**Setting the longitudinal speed of sound of BP (zinc blende) through control of share of B replaced by Ga**

This section determines the share of B replaced by Ga at which the longitudinal speed of sound of BP (zinc blende) reaches 7.74 km/s, within 0.30 km/s. The answer is obtained from PBEsol calculations in VASP 6.6.1. The available runs are restricted to the settings 0, 25, 50, 75 and 100 %.

The initial run is made at 25 % and gives 9.12 km/s. This is above the target, and a single run does not show in which direction to move. A second run is therefore made at 50 %. It gives 7.74 km/s. This lies within the tolerance, and the search is complete after two runs.